Goal: a mean nearest-neighbour distance of 2.017 Å for Sc2AlIn3N6 (P1), within 0.001 Å, by choice of pressure. The runs are done with SevenNet-0 in SevenNet. Only the settings 0, 2.5, 5 and 7.5 GPa are available for runs.

The first run, at 0 GPa, gives 2.037 Å. The value so far is too high. Since pressure usually brings the atoms closer together, the next run uses 2.5 GPa. It gives 2.027 Å.

Fitting a straight line to the last two results puts the target near 5.0 GPa. The run at 5 GPa, the nearest setting, gives 2.017 Å. The deviation from the target of 2.017 Å is within the tolerance, so no further runs are needed.